Search over thickness of a film with (001) faces for a target density of states near the Fermi level of WSi2 (I4/mmm)

The aim is to find the thickness of a film with (001) faces at which WSi2 (I4/mmm) has a density of states near the Fermi level of 0.58 states/eV per atom, within 0.03 states/eV per atom. Each run is a PBEsol calculation in Quantum ESPRESSO 7.5. The choice of setting is restricted to 3.9, 7.8, 11.7 and 15.7 Å.

The search begins at 3.9 Å, which gives 1.15 states/eV per atom.

Because the first run sat at the edge of the range and its value was too high, the search can only move in one direction. 11.7 Å is next and yields 0.52 states/eV per atom.

Next is 7.8 Å, between 3.9 Å and 11.7 Å, whose results enclose the target. It gives 0.59 states/eV per atom.

This is within the tolerance, and the search ends after three runs.